This section identifies which of 11 crystals that contain tungsten has a phonon-limited resistivity at 300 K of 6.4 μΩ cm, within 0.5 μΩ cm. We calculated candidates one by one with PBEsol in the unnamed code. Earlier calculations give the Fermi velocity of every candidate. These values are listed below.

| candidate | mean Fermi velocity (×10⁵ m/s) |
|---|---|
| NbWMo (I4mm) | 8.1 |
| CoW (P4/mmm) | 5.2 |
| TaW (CsCl type) | 7.2 |
| NiW3 (Cu3Au type) | 5.5 |
| VWN (R3m) | 3.5 |
| Pt3W (I4/mmm) | 4.2 |
| AlCuWMo (F-43m) | 5.1 |
| AlIr2W (P4/mmm) | 7.9 |
| TaWMo2 (Cmm2) | 7.1 |
| NbW2 (P-3m1) | 8.1 |
| NbWMo2 (P4/mmm) | 7.3 |

Earlier results for crystals that contain tungsten show that those with a higher Fermi velocity mostly have a lower phonon-limited resistivity at 300 K. We used this to guide the choice.

Pt3W was calculated first. It gives 17.0 μΩ cm. The result exceeds the target. TaWMo2, with its higher Fermi velocity of 7.1 ×10⁵ m/s, gives 5.1 μΩ cm. The result falls short of the target. NiW3, with its lower Fermi velocity of 5.5 ×10⁵ m/s, gives 14.0 μΩ cm. The search ends here with no result. The Fermi velocity sought lies between 5.5 ×10⁵ m/s and 7.1 ×10⁵ m/s, as follows from the computed values and the search rule. None of the uncomputed candidates falls in this window. The closest result remains that of TaWMo2, at 5.1 μΩ cm, against a target of 6.4 μΩ cm.